**Search for a target formation energy among crystals of space group P-3m1 that contain silicon**

The question is which of 11 crystals of space group P-3m1 that contain silicon has a formation energy of −0.518 eV/atom, within 0.020 eV/atom. The formation energy is calculated with LDA in VASP, one candidate at a time. The table below lists the candidates together with their mean nearest-neighbour distance, taken from earlier calculations.

<table>
<tr><th>candidate</th><th>mean nearest-neighbour distance (Å)</th></tr>
<tr><td>Ga2PdSi2</td><td>2.457</td></tr>
<tr><td>NiPd2Si6</td><td>2.386</td></tr>
<tr><td>Co2NiSi6</td><td>2.274</td></tr>
<tr><td>In2PdSi2</td><td>2.546</td></tr>
<tr><td>Co2RuSi6</td><td>2.278</td></tr>
<tr><td>Co2PtSi6</td><td>2.281</td></tr>
<tr><td>NiRu2Si6</td><td>2.370</td></tr>
<tr><td>Tl2PdSi2</td><td>2.577</td></tr>
<tr><td>Co2PdSi6</td><td>2.278</td></tr>
<tr><td>Al2PdSi2</td><td>2.454</td></tr>
<tr><td>Ir3Si2</td><td>2.405</td></tr>
</table>

For crystals of space group P-3m1 that contain silicon, earlier calculations indicate that the formation energy is mostly higher where the mean nearest-neighbour distance is larger. The search made use of this. A calculation for Tl2PdSi2, the first candidate, yields 0.151 eV/atom. The value being too high, the search turns to Co2RuSi6, which has a smaller mean nearest-neighbour distance (2.278 Å). Its calculated value is −0.514 eV/atom. This crystal is therefore the one that was sought, and the search ended there.